# A search of crystals that contain boron for a given formation energy

Among 15 crystals that contain boron, one is to be found whose formation energy equals -1.1128 eV/atom within a tolerance of 0.0900 eV/atom. The candidates are calculated one after another, with PBE in SIESTA. The table below lists the volume per atom of the candidates, taken from earlier calculations.

```
candidate           volume per atom (Å³)
GaBSbAs (P3m1)                      21.6
Al3B3PN5 (P3m1)                      9.4
AlBN2 (R3m)                          8.4
BP2N (Pmm2)                         10.8
Al2InBSb4 (P3m1)                    29.1
ScAl2BSb4 (P3m1)                    28.8
CdCoB2 (Amm2)                       11.1
MoB2 (P6/mmm)                        8.8
TaNbB2O8 (I-4m2)                     9.1
Ga3B2Sb2P3 (R3m)                    20.4
Lu2Co5RuB4 (Cmmm)                   11.1
CsRbNa4B2O6 (Pmm2)                  14.6
ScB2 (P6/mmm)                       10.1
AlB3Sb2N2 (P3m1)                    13.8
AlBSb2 (R3m)                        24.6
```

The selection is guided by earlier results for crystals that contain boron, in which a larger volume per atom mostly accompanies a higher formation energy.

The first candidate is BP2N, and its formation energy is found to be 0.2248 eV/atom.

As the result is too high, MoB2 is taken next, its volume per atom of 8.8 Å³ being smaller. The calculation gives -0.3227 eV/atom.

Since the result exceeds the target, the next candidate should have a smaller volume per atom. AlBN2 is chosen (8.4 Å³), and -1.1127 eV/atom is obtained.

This result is within the tolerance of the target, so the search among the crystals is complete.